**The biaxial strain in the (001) plane that gives Mo (bcc) a chosen c-axis product of resistivity and mean free path**

At what biaxial strain in the (001) plane does Mo (bcc) have a c-axis product of resistivity and mean free path of 5.808 ×10⁻¹⁶ Ω m², within 0.009 ×10⁻¹⁶ Ω m²? LDA runs in Elk 10.4.9 are used to find out. All crystals were relaxed with PBEsol first. At -1.6, -0.8, +0.8 and +1.6 % a run is possible, and at no other setting.

Starting at +0.8 % yields 5.792 ×10⁻¹⁶ Ω m². That is too low. One run cannot show which way to go, so a second one follows at −1.6 %. It gives 5.574 ×10⁻¹⁶ Ω m². The last step went the wrong way. Next comes +1.6 %, on the other side. It gives 5.835 ×10⁻¹⁶ Ω m². Between +0.8 % and +1.6 %, two neighbouring settings, the result passes 5.808 ×10⁻¹⁶ Ω m². Neither is close enough. +0.8 % is nearest, with 5.792 ×10⁻¹⁶ Ω m². By a straight line, the target would be reached at about +1.10 %.